# Setting the phonon-limited resistivity at 300 K of HfN (rock salt) by varying the strain along [001] under uniaxial stress

For HfN (rock salt), we look for the strain along [001] under uniaxial stress that brings the phonon-limited resistivity at 300 K to 11.5 μΩ cm, within 0.1 μΩ cm. The runs are done with PBEsol in the unnamed code. Runs can only be done at 0, +1, +2 and +3 %. Nothing in between is available.

The first run, at 0 %, gives 11.2 μΩ cm. Run 1 was at an end of the available range. The value was too low. The search continues on the one remaining side. Setting +2 % gives 12.1 μΩ cm. A straight line through the last two runs reaches the target at about +0.7 %. The nearest available setting is +1 %, which gives 11.6 μΩ cm. This lies within the tolerance, and the search ends.